**Matching a wanted minimum direct gap within crystals of space group R32**

We have 8 crystals of space group R32 and want one whose minimum direct gap is 0.651 eV, give or take 0.100 eV. The minimum direct gap is calculated with PBE in GPAW, one candidate at a time.

Here is the volume per atom of every candidate, as found in earlier calculations.

```
candidate  volume per atom (Å³)
LaIn2BO6                  13.11
GaInS3                    20.78
MgSnO3                    11.62
SrHfAl2O6                 10.54
CrFeO3                     9.98
KLiTa2O6                  12.38
BaZrAl2O6                 11.22
ZnSiO3                     9.22
```

For crystals of space group R32, past results suggest that a smaller minimum direct gap usually comes with a larger volume per atom. We pick candidates with that in mind. We began with BaZrAl2O6, whose minimum direct gap comes out at 3.098 eV. The result is above the target, so the next pick has a larger volume per atom. That is GaInS3, with 20.78 Å³, and it gives 0.367 eV. The result is below the target, so the next pick has a smaller volume per atom. That is LaIn2BO6, with 13.11 Å³, and it gives 1.240 eV. After three runs, we have not found the crystal we were looking for. The results and the search rule point to a volume per atom between 13.11 Å³ and 20.78 Å³, aiming at 0.651 eV, yet no candidate left to try has a value there. Of everything computed, GaInS3 came closest with 0.367 eV.